Question: which of 10 crystals of space group P4/mmm has a net spin moment per atom of 0.39 μB, within 0.07 μB? The net spin moment per atom is calculated with PBEsol in VASP, one candidate at a time. Relaxation of the structures was done first, with PBE.

The density of states near the Fermi level of each candidate is known from earlier calculations and listed below.

<table>
<tr><th>candidate</th><th>DOS within 0.2 eV of the Fermi level (states/eV per atom)</th></tr>
<tr><td>Mn2HgPb</td><td>0.967</td></tr>
<tr><td>Fe3Co2Pd</td><td>0.710</td></tr>
<tr><td>Al2CoPt</td><td>0.360</td></tr>
<tr><td>K2FeCuCl6</td><td>0.497</td></tr>
<tr><td>MgFeO2</td><td>0.444</td></tr>
<tr><td>BeFeNi2</td><td>0.544</td></tr>
<tr><td>MnFe3Co2</td><td>0.887</td></tr>
<tr><td>Mn2GaCoN</td><td>0.860</td></tr>
<tr><td>BaHfFe2O6</td><td>0.587</td></tr>
<tr><td>Fe3Co2Ni</td><td>1.096</td></tr>
</table>

For crystals of space group P4/mmm, a higher density of states near the Fermi level has mostly gone with a larger net spin moment per atom in earlier results, and the choice follows this.

The first candidate is Mn2HgPb. Its net spin moment per atom comes out as 1.96 μB.

Too high, so next a crystal with a lower density of states near the Fermi level: K2FeCuCl6, at 0.497 states/eV per atom. It gives 0.44 μB.

That is the crystal we were looking for, found after two runs.